Candidates from 13 crystals that contain gallium are calculated one by one with PBEsol in Quantum ESPRESSO 7.5 until one has a minimum direct gap of 2.008 eV within 0.100 eV.

From earlier calculations, the candidates have the following mean nearest-neighbour distances.

```json
[
  {"candidate": "GaAgSe2", "structure": "I-42d", "mean nearest-neighbour distance (Å)": 2.4695},
  {"candidate": "Al2GaP2N", "structure": "Imm2", "mean nearest-neighbour distance (Å)": 2.1645},
  {"candidate": "GaAlN2", "structure": "P-6m2", "mean nearest-neighbour distance (Å)": 1.9114},
  {"candidate": "ScAl2Ga3N6", "structure": "P3m1", "mean nearest-neighbour distance (Å)": 1.9352},
  {"candidate": "Ga5P4N", "structure": "Imm2", "mean nearest-neighbour distance (Å)": 2.1980},
  {"candidate": "Al2GaSbAs2", "structure": "I-4m2", "mean nearest-neighbour distance (Å)": 2.5032},
  {"candidate": "MgAlGaO4", "structure": "Imma", "mean nearest-neighbour distance (Å)": 1.9414},
  {"candidate": "La2AlGaO6", "structure": "I4/m", "mean nearest-neighbour distance (Å)": 2.0198},
  {"candidate": "GaCuS2", "structure": "R-3m", "mean nearest-neighbour distance (Å)": 2.1941},
  {"candidate": "Al3GaSb4", "structure": "P-43m", "mean nearest-neighbour distance (Å)": 2.6584},
  {"candidate": "Al2GaAsN4", "structure": "Pm", "mean nearest-neighbour distance (Å)": 1.9125},
  {"candidate": "Sc3GaN4", "structure": "C2/m", "mean nearest-neighbour distance (Å)": 2.1840},
  {"candidate": "Ba3VGa3Si2O14", "structure": "P321", "mean nearest-neighbour distance (Å)": 1.8473}
]
```

Among crystals that contain gallium, a larger mean nearest-neighbour distance has mostly gone with a smaller minimum direct gap in earlier results. The choice is guided by this.

The first candidate, Al2GaSbAs2, gives 0.910 eV. This is too low, so a crystal with a smaller mean nearest-neighbour distance follows: Ga5P4N (2.1980 Å), which gives 0.280 eV. The result for Ga5P4N runs against the rule of thumb and lies further from the target, so more than the mean nearest-neighbour distance matters. We continue. A smaller mean nearest-neighbour distance should raise the result, so Ba3VGa3Si2O14 (1.8473 Å) is calculated next, giving 2.003 eV. This result is within tolerance of the target, so this is the crystal sought.